At which strain along [0001] under uniaxial stress would the mean nearest-neighbour distance of Ti3Al2W3C4 (P3m1) come to 2.2087 Å, within 0.0007 Å? We answered this with LDA runs in SIESTA. Runs were possible only at -1.6, -0.8, 0, +0.8 and +1.6 %.

At 0 %, the first result was 2.2047 Å. +0.8 % came next and gave 2.2084 Å. It was chosen because the value had been too low and stretching a crystal usually moves its atoms apart. The value was within the tolerance, which ended the search.